## Screening crystals that contain cadmium for a chosen maximum zone-centre phonon frequency without LO shift

Among 13 crystals that contain cadmium, one with a maximum zone-centre phonon frequency without LO shift of 136 cm⁻¹, within 20 cm⁻¹, is sought. Candidates are calculated one at a time with SevenNet-0 in SevenNet. The table lists the bulk modulus of each candidate from earlier calculations.

<table>
<tr><th>candidate</th><th>bulk modulus (GPa)</th></tr>
<tr><td>GdCd2 (cubic Laves)</td><td>44</td></tr>
<tr><td>MgZrCdGeO6 (R3)</td><td>165</td></tr>
<tr><td>CdPb5Se6 (C2/m)</td><td>42</td></tr>
<tr><td>CdSe (wurtzite)</td><td>44</td></tr>
<tr><td>Zn5Cd3Se3S5 (Cm)</td><td>57</td></tr>
<tr><td>Zn2Cd2SeS3 (P3m1)</td><td>57</td></tr>
<tr><td>CdAg2GeSe2S2 (Fmm2)</td><td>46</td></tr>
<tr><td>MgZn2CdO4 (P-42m)</td><td>116</td></tr>
<tr><td>Zn3CdSeS3 (R3m)</td><td>63</td></tr>
<tr><td>MgZn2CdSe4 (Cm)</td><td>50</td></tr>
<tr><td>MgCd2CoO4 (P3m1)</td><td>97</td></tr>
<tr><td>Ba3V2CdO9 (P-3m1)</td><td>114</td></tr>
<tr><td>Zn2CdCuO4 (Pm)</td><td>117</td></tr>
</table>

In earlier results for crystals that contain cadmium, bulk modulus and maximum zone-centre phonon frequency without LO shift mostly rise together, a higher bulk modulus coming with a higher maximum zone-centre phonon frequency without LO shift. The next candidate is chosen accordingly.

1. Calculated first, Zn5Cd3Se3S5 gives 284 cm⁻¹.
2. This is above the target. A candidate with a lower bulk modulus should help, and CdPb5Se6 has one, at 42 GPa. Its result is 145 cm⁻¹.

Being close enough to 136 cm⁻¹, this crystal ends the search.